### A worked example: pressure and the volume per atom of TiTaCuRu (F-43m)

Here we search for one setting. What pressure brings the volume per atom of TiTaCuRu (F-43m) to 15.042 Å³? We accept any result within 0.020 Å³. The runs use CP2K with PBE. Runs are possible at 0, 2, 4 and 6 GPa, and at no other setting.

We start at 6 GPa. The result is 14.769 Å³.

So far the value is too low. Since pressure lowers the volume per atom, the search moves to 4 GPa. That run gives 14.908 Å³.

From a straight line through the last two results, we expect the target near 2.1 GPa. The nearest setting on offer is 2 GPa. There we get 15.053 Å³.

The result lies within the tolerance. The search is over after three runs.